**Which of the crystals that contain rubidium has the desired formation energy?**

Among 13 crystals that contain rubidium, I looked for one with a formation energy of -2.00 eV/atom (within 0.08 eV/atom), calculating candidates one by one with PBE+U in VASP. The mean atomic mass of each candidate is already known and is listed below.

| candidate | mean atomic mass (u) |
|---|---|
| Rb2K2Ni3O6 (C2/m) | 40 |
| RbTiV2O7 (P2/c) | 32 |
| RbV3O6F (R-3) | 32 |
| Rb2NiCuF6 (Fm-3m) | 41 |
| RbCo2Ag7O6 (C2/m) | 66 |
| RbV3O8 (P2_1/m) | 31 |
| Rb2EuTl7 (Cmcm) | 175 |
| Rb6Mn2O7 (P2_1/c) | 49 |
| Rb2MnCuF6 (Fm-3m) | 40 |
| RbFeS2O8 (P-3m1) | 28 |
| RbNiPbO4 (Pnma) | 59 |
| Rb2Na3VO4 (Ibam) | 35 |
| Rb6Cr2O7 (P2_1/c) | 49 |

As a guide, earlier results for crystals that contain rubidium suggest that a higher mean atomic mass usually goes with a higher formation energy, and candidates are chosen on that basis.

1. Starting with Rb6Mn2O7, the result is -1.72 eV/atom.
2. Since the result is above the target, I chose a crystal with a lower mean atomic mass, namely Rb2Na3VO4 (35 u), which gave -1.70 eV/atom.
3. Contrary to the expected trend, Rb2Na3VO4 took the result further from the target. The mean atomic mass alone does not decide the outcome. Since the result is above the target, I chose a crystal with a lower mean atomic mass, namely RbFeS2O8 (28 u), which gave -1.98 eV/atom.

This crystal is accordingly the one that was being looked for, and no further candidates need to be examined.